At which biaxial strain in the (0001) plane does the in-plane stress of MgZnHg6Te6SeS (R3m) come to 0.520 GPa, within 0.100 GPa? The search answers this with PBEsol calculations in VASP 6.6.1. Calculations are available only at -1.5, -0.75, +0.75 and +1.5 %.

At +1.5 %, the first run gives 1.034 GPa. A result that is too high calls for a change of setting. The change is chosen because more stretching needs more tensile stress. +0.75 % is taken next. It yields 0.519 GPa. This value is close enough to the target. The search is complete. Interpolation between the runs puts exactly 0.520 GPa at about +0.751 %.